This section looks for the biaxial strain in the (001) plane that brings the density of Mn2ReSnC (P4/mmm) to 11.24 g/cm³ within 0.01 g/cm³. Each run is a PBEsol calculation in GPAW 26.7.0. The settings we are able to run are -0.5, 0, +0.5 and +1 %, and no others.

Starting at +0.5 %, we obtain 11.33 g/cm³. We know that stretching a crystal usually lowers its density. With the current value too high, that points towards +1 %, and the run there gives 11.24 g/cm³. That is close enough to 11.24 g/cm³, and the search ends after two runs.